Calculations with PBEsol in the unnamed plane-wave code are used to find the pressure at which the lattice parameter c of NbSiAs (P4/nmm) comes to 7.821 Å, within 0.004 Å. The available runs cover 0, 2, 4 and 6 GPa and nothing in between.

A first run at 0 GPa returns 7.876 Å.

So far the result is too high, and pressure usually shortens the lattice parameters. That points the search toward 4 GPa, where the value becomes 7.820 Å.

The value meets the target of 7.821 Å within the tolerance. The search is complete after two runs.

By interpolation between the runs, the setting for exactly 7.821 Å is roughly 3.93 GPa.